## Strain along [001] under uniaxial stress required for a target uniaxial stress in CuAgAu2Sn2 (Immm)

The strain along [001] under uniaxial stress at which the uniaxial stress of CuAgAu2Sn2 (Immm) reaches 0.8 GPa, within 0.1 GPa, is sought by calculations with PET-OMat-S in UPET. The available settings are limited to -1.5, -0.75, +0.75 and +1.5 %.

A value of -1.1 GPa results from the initial run at -1.5 %. The value obtained so far is too low. Since more stretching needs more tensile stress, +0.75 % was run next, and 0.5 GPa was obtained. The last two runs, joined by a straight line, point to about +1.17 %. The nearest setting that can be used is +1.5 %, where 0.8 GPa is found. The tolerance is met, and the search is concluded after three runs.

All runs are reported below in the sequence in which they were performed.

| strain (%) | uniaxial stress (GPa) |
|---|---|
| -1.5 | -1.1 |
| 0.75 | 0.5 |
| 1.5 | 0.8 |